# Biaxial strain in the (001) plane and the volume per atom of YScGaN3 (Imm2)

The aim is to find the biaxial strain in the (001) plane for which YScGaN3 (Imm2) has a volume per atom of 12.35 Å³, to within 0.05 Å³. Calculations with PBEsol, carried out in VASP, serve this purpose. Calculations can be performed only at the following settings: -3, -1.5, 0, +1.5 and +3 %.

An initial calculation at 0 % yields 11.79 Å³. It is known that stretching a crystal usually gives it more volume. As the value at this stage is too low, the search proceeds to +1.5 %, which gives 12.05 Å³. Drawing a straight line through the two most recent runs gives an estimate of about +3.2 %. Of the available settings, +3 % lies nearest, and the run there gives 12.33 Å³. The value falls within the accepted tolerance, which brings the search to an end after three runs.